I looked for the share of Se replaced by S at which PbSe2 (I4/mcm) has a density of 7.607 g/cm³, within 0.050 g/cm³. The runs used PBEsol in the unnamed code. The calculations can only be done at 0, 25, 50, 75 and 100 %, so those are the values to pick from.

The starting point was 75 %, which gave 6.869 g/cm³.

That was below the target, and one run can't show the direction. A second run at 100 % gave 6.551 g/cm³.

A straight line through the two latest results hits the target near 17 %. The nearest setting is 25 %, and there the result was 7.452 g/cm³.

That went the right way, but not far enough. Next was 0 %, further on. It gave 7.720 g/cm³.

Neither 0 % nor 25 % is within the tolerance, though 7.607 g/cm³ lies between their results. They are neighbours, so nothing is left to try. The nearer one is 0 %, at 7.720 g/cm³. A linear estimate gives about 11 %.

All runs are in the table below, first to last.

```
share replaced (%)  density (g/cm³)
75                            6.869
100                           6.551
25                            7.452
0                             7.720
```